At what biaxial strain in the (100) plane does the volume per atom of SnO2 (rutile) reach 12.09 Å³, to within 0.01 Å³? In this example we answer that question with PBEsol+D3(BJ)-ATM+SOC calculations in the unnamed plane-wave code. You cannot pick any setting you like, though. A run can be carried out at -0.75, 0, +0.75 and +1.5 % only.

Starting at 0 %, we obtain 12.04 Å³. With the value currently too low, we can use the fact that stretching a crystal usually gives it more volume. This points us to +1.5 %, which gives 12.15 Å³. A straight line through the last two runs reaches the target at about +0.68 %. The nearest setting available is +0.75 %, which gives 12.09 Å³. This is within the tolerance, so the search ends here.